To find the pressure at which the mean nearest-neighbour distance of Ge3C (R3m) is 2.1331 Å, within 0.0030 Å, I ran a series of calculations with GFN1-xTB in tblite. Runs are possible only at 0, 4, 8 and 12 GPa, so that is the set of settings to choose from.

To begin with I tried 0 GPa, which gave 2.1746 Å. The value so far was too high, and since pressure usually brings the atoms closer together, the next setting had to lie on the side that corrects this. I chose 4 GPa, which gave 2.1517 Å. Drawing a straight line through the last two results puts the target at roughly 7.2 GPa. The closest setting I could use was 8 GPa, and there the result was 2.1316 Å. Since this lies within the tolerance, the search was complete after three runs.